Reaching a chosen volume per atom in BN (zinc blende) by adjusting the share of N replaced by P

At which share of N replaced by P does BN (zinc blende) attain a volume per atom of 7.347 Å³, within 0.300 Å³? PBEsol calculations in SIESTA address this. The accessible settings are limited to 0, 25, 50, 75 and 100 %.

Starting from 50 %, the result is 8.695 Å³.

Above target after one run, the search continues at 0 %, with a result of 5.902 Å³.

Following a straight line through the latest pair of runs points to roughly 26 %. The calculation at 25 % returns 7.326 Å³.

Since this matches the target of 7.347 Å³ within the tolerance, no further runs are needed.

All runs described above are listed below in the order in which they were performed.

| share replaced (%) | volume per atom (Å³) |
|---|---|
| 50 | 8.695 |
| 0 | 5.902 |
| 25 | 7.326 |